## The biaxial strain in the (110) plane at which PbSe (rock salt) reaches a given strain normal to the plane

Goal: the biaxial strain in the (110) plane where PbSe (rock salt)'s strain normal to the plane comes to -0.76 %, within 0.20 %. Calculations are done with PBEsol in VASP. We can run the calculation at -2.4, -1.2, +1.2 and +2.4 % only.

The calculation at -2.4 % comes first. It gives 1.84 %. The value so far is too high. We know that a crystal that is stretched in a plane usually gets thinner across it. So the next setting is +1.2 %. It gives -0.88 %.

This is within the tolerance of the target value. We stop here after two runs. To hit -0.76 % exactly, interpolation suggests a setting of about +1.04 %.